### Pressure and the lattice parameter b of ReSnTe2Se2 (Pm)

For ReSnTe2Se2 (Pm), the pressure is varied until the lattice parameter b lies within 0.0050 Å of 3.4961 Å. The lattice parameter b at each setting is calculated with rev-vdW-DF2 in CP2K. Runs are available only at 0, 1.5, 3 and 4.5 GPa.

At 0 GPa, the starting point, the result is 3.5617 Å.

The last result is too high. Given that pressure usually shortens the lattice parameters, the search continues with 3 GPa. The result there is 3.4938 Å.

This meets the target of 3.4961 Å within the allowed deviation. No further runs are needed.